Goal: a band gap of 1.84 eV for GeSe (Pnma), within 0.02 eV, by choosing the number of layers. Method: GLLB-SC, run in GPAW 26.7.0. Structure relaxation was done separately, with rev-vdW-DF2. Only the settings 1, 2, 3 and 5 layers are open to us.

The starting point is 3 layers. There the value is 1.60 eV. This value is too low. One run does not show which way to go. So a second run is made at 2 layers, and it gives 1.70 eV.

The last step went the right way but not far enough. So the next run is at 1 layer, further on. It gives 1.84 eV. The result is close enough to 1.84 eV. The search is complete after three runs.